The aim is to determine the strain along [110] under uniaxial stress at which the mean nearest-neighbour distance of InP (zinc blende) reaches 2.535 Å to within 0.001 Å. The question is addressed through calculations with Vashishta in LAMMPS 22 Jul 2025. Runs were possible at -3, -2, -1 and 0 % only, and the discussion below is confined to these settings.

At 0 %, the initial calculation yields a value of 2.541 Å. At -2 %, the calculation gives 2.530 Å. This setting was selected because the preceding value was too high and because stretching a crystal usually moves its atoms apart. From the last two runs, a linear estimate gives about -1.1 %. Of the available settings, -1 % lies closest, and it yields 2.535 Å. The deviation from the target is within the tolerance. The search is accordingly complete after three runs.